**The minimum direct gap of SnSe2 (CdI2 type) as a function of number of layers**

The goal is a minimum direct gap of 1.392 eV for SnSe2 (CdI2 type), within 0.010 eV. We vary the number of layers and calculate with r2SCAN in VASP. The structures come from an earlier relaxation with PBE+D3(BJ). Calculations are available only at 1, 2, 3 and 5 layers.

The first run, at 3 layers, gives 1.201 eV. This is too low. One run does not show which way to go. A second run at 5 layers gives 1.116 eV. This step went in the wrong direction. At 2 layers, on the other side, the result is 1.214 eV. The direction is right. The step was not large enough, so we continue to 1 layer. It gives 1.393 eV. The target is reached within the tolerance. In total, four runs were made.